Find one of 12 crystals of space group P-6m2 that contain oxygen whose maximum zone-centre phonon frequency without LO shift is 601.30 cm⁻¹, within 10.00 cm⁻¹. You compute the candidates one after another using SevenNet-0 in SevenNet 0.13.0.

For each candidate we already know the mean nearest-neighbour distance from previous calculations, as the table shows.

| candidate | mean nearest-neighbour distance (Å) |
|---|---|
| Sc2AlInO6 | 2.0160 |
| K2SeO | 2.5753 |
| ZnCd2O3 | 2.2047 |
| AlGaIn2O6 | 1.9851 |
| MgIn2SnO6 | 2.0530 |
| ScAlIn2O6 | 2.0234 |
| LuSc2AlO6 | 2.0199 |
| GaInBi2O6 | 2.1189 |
| Ta2CO | 2.2336 |
| W2CO | 2.2349 |
| Nb2CO | 2.2417 |
| ScAlBi2O6 | 2.0644 |

Earlier results for crystals of space group P-6m2 that contain oxygen show that a larger mean nearest-neighbour distance mostly goes with a lower maximum zone-centre phonon frequency without LO shift. We use this to choose the next candidate.

For LuSc2AlO6, the first candidate, you obtain 790.15 cm⁻¹. Too high, so you choose Nb2CO, whose mean nearest-neighbour distance is larger at 2.2417 Å. The calculation gives 516.43 cm⁻¹. A straight line through the last two results puts the target at a mean nearest-neighbour distance of about 2.1729 Å. Of the candidates left, ZnCd2O3 comes nearest with 2.2047 Å, and it gives 457.13 cm⁻¹. With ZnCd2O3, the value moves the wrong way. The mean nearest-neighbour distance does not tell the whole story, so you keep searching. Since the value falls short of the target, ScAlIn2O6 comes next, with a smaller mean nearest-neighbour distance of 2.0234 Å. It gives 686.47 cm⁻¹. The last two points suggest, on a straight line, a mean nearest-neighbour distance of roughly 2.0907 Å. Among the remaining crystals ScAlBi2O6 is closest, at 2.0644 Å. Its result is 754.32 cm⁻¹. The rule of thumb fails for ScAlBi2O6, whose result lies further from the target. Other factors besides the mean nearest-neighbour distance matter, and the search continues. Since the value exceeds the target, GaInBi2O6 comes next, with a larger mean nearest-neighbour distance of 2.1189 Å. It gives 595.36 cm⁻¹. That matches the target of 601.30 cm⁻¹, and the search ends after six runs.